Goal: a maximum zone-centre phonon frequency without LO shift of 810 cm⁻¹ (within 1 cm⁻¹) for SiO2 (Pa-3), to be reached by adjusting the pressure. All runs used PBEsol in the unnamed code. We could run the calculations at 0, 1.5, 3 and 6 GPa, and at no other settings.

The series began at 0 GPa, with a result of 806 cm⁻¹. The first run had used a setting at one end of the range, and its result was too low. Only settings on one side were left, so 3 GPa came next. It gave 814 cm⁻¹.

The last two results, joined by a straight line, put the target near 1.5 GPa. The next run was at 1.5 GPa, the closest available, and gave 810 cm⁻¹. This result was close enough to the target of 810 cm⁻¹, within the tolerance, and the search was finished.